The question addressed is at which biaxial strain in the (001) plane the band gap of SrH2 (Pnma) comes to 2.832 eV, within 0.005 eV. It is answered with WC calculations in SIESTA. No settings other than -3.6, -2.4, -1.2 and 0 % can be used for runs.

The first run, at 0 %, gives 2.929 eV. The first run was made at one end of the available settings, and its value was too high. Only settings on one side remain, so −2.4 % was run next. It gave 2.870 eV.

A straight line through the last two runs reaches the target at about −3.9 %. The nearest available setting, −3.6 %, gives 2.833 eV. With this, 2.832 eV is reached within the tolerance, and no further setting is tried.

All runs described above are listed below in the order in which they were made.

```
strain (%)  band gap (eV)
0                   2.929
−2.4                2.870
−3.6                2.833
```